## The band gap of crystals that contain germanium and the search for a target value

The task is to find, among 13 crystals that contain germanium, a crystal with a band gap of 1.043 eV within 0.050 eV. We calculate one candidate after another with SCAN, using VASP 6.6.1. The calculations use crystal structures that we relax beforehand with rVV10. The table below lists the known mean atomic mass of each candidate.

| candidate | mean atomic mass (u) |
|---|---|
| Ga2GeBi2Se7 (P-3m1) | 98.6 |
| Sc2Ge2Se2S3 (P3m1) | 54.4 |
| Ga2GeBi2Te7 (P-3m1) | 126.9 |
| Sc2Ge2SeS4 (P3m1) | 49.2 |
| GeO (Cmce) | 44.3 |
| In2Ge2Te5 (P-3m1) | 112.5 |
| Sc2Ge2Se3S2 (P-3m1) | 59.6 |
| GeSnBi4Te8 (P-1) | 146.3 |
| GeBiSbTe4 (R3m) | 130.5 |
| Sc2Ge2Se5 (P-3m1) | 70.0 |
| Ga2GeBi2S7 (P-3m1) | 71.2 |
| Ga2Ge2Te5 (P-3m1) | 102.5 |
| Sc2Ge2S5 (P-3m1) | 43.9 |

The choice follows a trend from earlier results. In crystals that contain germanium, the band gap is mostly smaller when the mean atomic mass is higher.

Our first calculation treats GeO and gives a band gap of 2.112 eV. To bring the result down, we look for a crystal with a higher mean atomic mass. Ga2GeBi2Se7, at 98.6 u, gives 0.000 eV. From a linear estimate based on the last two results, we expect the target near a mean atomic mass of 71.8 u. The nearest remaining candidate is Ga2GeBi2S7, at 71.2 u, which yields 0.000 eV. With the result below the target, we turn to a lower mean atomic mass. The candidate Sc2Ge2SeS4 has a mean atomic mass of 49.2 u and gives 1.149 eV. We fit a straight line to the last two results and obtain a mean atomic mass of about 51.2 u for the target. The closest remaining candidate, Sc2Ge2Se2S3 with 54.4 u, gives 1.151 eV. For Sc2Ge2Se2S3, the result departs from the target, which the rule of thumb does not predict. Other factors besides the mean atomic mass play a role, so we continue. With the result above the target, we turn to a higher mean atomic mass. The candidate Sc2Ge2Se3S2 has a mean atomic mass of 59.6 u and gives 1.043 eV. This matches 1.043 eV within the tolerance, so the search ends here after six runs.